Matching a required density within crystals of space group Pmc2_1 that contain silicon

Of 12 crystals of space group Pmc2_1 that contain silicon, which reaches a density of 10.8 g/cm³, within 0.3 g/cm³? Calculations with SevenNet-l3i5 in SevenNet 0.13.0 answer this, one candidate at a time. Each candidate is listed with its known mean atomic mass:

| candidate | mean atomic mass (u) |
|---|---|
| ScTaSiGe | 81.66 |
| CoPtSiGe | 88.68 |
| CoPdSi2 | 55.38 |
| Ni3PdSi4 | 49.35 |
| ScNbSiGe | 59.64 |
| NiPdSi2 | 55.32 |
| Ni3IrSi4 | 60.08 |
| TaIr2MoSi2 | 119.58 |
| ScVSiGe | 49.15 |
| YVSi2 | 49.00 |
| NiPt3Si4 | 94.53 |
| Mg3NiSi2O8 | 22.55 |

Earlier results for crystals of space group Pmc2_1 that contain silicon show that a higher mean atomic mass mostly goes with a higher density. This guides the choice of candidates.

For CoPtSiGe, the first candidate, the density is 10.3 g/cm³. The value lies below the target, so NiPt3Si4 is chosen for its higher mean atomic mass, 94.53 u. It yields 10.8 g/cm³. This meets the target within the tolerance, so the search ends here with this crystal.